At which biaxial strain in the (0001) plane does the density of Li4CuAuSb2 (R3m) come to 6.670 g/cm³, within 0.020 g/cm³? This is answered with calculations using PBEsol in VASP. At settings other than 0, +1, +2 and +3 %, no runs could be done.

The search begins at 0 %, and the result there is 6.795 g/cm³. Up to this point the value was too high. It is known that stretching a crystal usually lowers its density, so the search moved to +1 % and obtained 6.681 g/cm³. This is within the tolerance, so the search ended after two runs.